# Among crystals of space group Imma, one crystal with the wanted transverse speed of sound

Which of 15 crystals of space group Imma has a transverse speed of sound of 3.4 km/s, within 0.1 km/s? The transverse speed of sound is calculated with SevenNet-l3i5 in SevenNet, one candidate at a time. As a guide, the following table gives the mean atomic mass of each crystal, already known.

| candidate | mean atomic mass (u) |
|---|---|
| TiCoIr | 99.67 |
| Sn3PbSeS3 | 92.31 |
| TiVC2 | 30.71 |
| LaYHf2O7 | 63.34 |
| VSbSe4 | 81.43 |
| CdAl2O4 | 32.91 |
| CaZrO3 | 35.86 |
| NaSnS2 | 51.45 |
| MgZnGeO4 | 32.33 |
| MgGaInO4 | 38.98 |
| Y2ZrHfO7 | 50.87 |
| CoRh | 80.92 |
| MnCoIr | 102.03 |
| CoIrMo | 115.70 |
| K2Mg2SbAs | 53.91 |

Earlier results for crystals of space group Imma show that those with a higher mean atomic mass mostly have a lower transverse speed of sound, and this guides the choice among the candidates.

Calculated first, VSbSe4 has a transverse speed of sound of 1.4 km/s.

The last result lies below the target, which points to a crystal with a lower mean atomic mass. TiVC2, at 30.71 u, produces 5.4 km/s.

The target should lie near a mean atomic mass of 56.07 u, by a straight line through the last two results. K2Mg2SbAs has 53.91 u, the nearest value left. The calculation gives 2.0 km/s.

A linear estimate from the last two results gives a mean atomic mass of about 44.36 u. MgGaInO4 is nearest among those left. Its mean atomic mass is 38.98 u, and it gives 3.4 km/s.

The result identifies this crystal as the one sought, which concludes the search.